Biaxial strain in the (001) plane as a means of setting the volume per atom of TiCo (CsCl type)

At which biaxial strain in the (001) plane does the volume per atom of TiCo (CsCl type) come to 12.80 Å³, to within 0.01 Å³? Calculations with PBEsol in VASP are used to answer this. Calculations are available only at the following settings: -1.5, -0.75, 0, +0.75 and +1.5 %.

Starting at 0 %, the value obtained is 12.66 Å³. So far the result is too low. It is known that stretching a crystal usually gives it more volume. The search therefore moves to +1.5 %, which yields 12.80 Å³. The deviation from the target is within the tolerance, and the search stops here.